Target: a strain normal to the plane of 0.071 % ± 0.010 % for C (diamond). Setting varied: biaxial strain in the (111) plane. Method: AIREBO, run in LAMMPS. Runs are possible only at the following settings: -1.5, -0.75, +0.75 and +1.5 %.

First run: +1.5 %, giving 0.100 %. With the first run at the edge of the range already too high, the remaining candidates all lie on one side. The next is -0.75 %, with -0.046 %.

A straight line through the last two runs reaches the target at about +1.05 %. The nearest available setting is +0.75 %, which gives 0.049 %. The target 0.071 % lies between the results of the neighbouring settings +0.75 % and +1.5 %, yet both miss the tolerance. Closest: +0.75 %, giving 0.049 %. Linear interpolation puts the target at about +1.07 %.